## Finding a crystal of a chosen maximum atomic spin moment among sheets that contain iron

Sought: which of 13 sheets that contain iron has a maximum atomic spin moment of 1.37 μB, within 0.04 μB. The maximum atomic spin moment is calculated with PBE+D3(BJ) in GPAW, one candidate at a time.

The candidates and their density of states near the Fermi level, taken from earlier calculations:

```
candidate,form,DOS within 0.2 eV of the Fermi level (states/eV per atom)
FeTe,2 layers,0.584
VFeTe2S2,2 layers,0.421
FeRuTeC,single layer,0.806
Mn2FeO6,single layer,0.542
NbFeTe3,2 layers,0.419
Fe2PBr,single layer,0.610
Fe2AsI,single layer,0.609
Fe2AsCl,3 layers,0.457
MnFeTeSe,single layer,0.628
Fe2TeSe,2 layers,0.659
Ca2FeClO3,2 layers,0.355
FeCoO4,single layer,0.573
Fe4Te3Se,2 layers,0.599
```

Previous results for sheets that contain iron indicate that a higher density of states near the Fermi level mostly comes with a smaller maximum atomic spin moment. Candidates were chosen with this in mind.

The search starts with Fe2PBr, for which a maximum atomic spin moment of 2.33 μB is obtained. To bring the result down, FeRuTeC is calculated next, with a higher density of states near the Fermi level of 0.806 states/eV per atom. It gives 1.38 μB. The crystal sought has been found.